At which biaxial strain in the (0001) plane does the strain normal to the plane of TiSn3Se4S4 (P3m1) reach -1.2 %, within 0.1 %? We answer this with a series of PBE+D3(BJ) calculations in VASP 6.6.1. Only the settings -1.5, -0.75, +0.75 and +1.5 % were available for the calculations, and any answer must be drawn from them.

At -0.75 %, the initial run gives 0.6 %. The value so far was too high. Because a crystal that is stretched in a plane usually gets thinner across it, the next run used +0.75 %, which gave -0.6 %. Following a linear estimate of about +1.50 % from the last two runs, we take the closest available setting, +1.5 %, which gives -1.2 %. The value is therefore acceptable, and the search concludes after three runs in total.